At which share of Br replaced by Cl does the band gap of CrBr3 (single layer) reach 1.772 eV, within 0.010 eV? PBE calculations in PySCF answer this. Before these calculations, all structures had been relaxed with PBEsol. Calculations are available only at 0, 33.3, 50, 83.3 and 100 %.

A first calculation at 33.3 % yields 1.752 eV. Too low so far. A second run at 83.3 % fixes the direction and gives 1.896 eV. The results at 33.3 % and 83.3 % enclose the target, so the search continues at 50 %, with 1.806 eV. The search ends without a setting that satisfies the tolerance. The results for the neighbours 33.3 % and 50 % lie on either side of 1.772 eV. The better of the two is 33.3 %, at 1.752 eV. Linear interpolation between them suggests a setting of about 39 %.